Reaching a wanted lattice parameter a in Cr2Br3Cl3 (single layer): a scan of the share of Cl replaced by I

Calculations with MACE-MPA-0 in MACE are used to find the share of Cl replaced by I at which Cr2Br3Cl3 (single layer) has a lattice parameter a of 6.5750 Å, to within 0.0200 Å. At settings other than 0, 33.3, 66.7 and 100 %, no runs could be done.

A first run at 66.7 % results in 6.6273 Å. The value is too high. Since a single run does not show the direction, a second run follows at 0 %, giving 6.3356 Å. The target lies between the results at 0 % and 66.7 %, so the next run is at 33.3 %, between them. It gives 6.5250 Å. The search ended without a match. Between the adjacent settings 33.3 % and 66.7 % the result passes 6.5750 Å, but neither setting is within the tolerance. The best is 33.3 %, with 6.5250 Å, and a straight line between the two points reaches the target at about 50 %.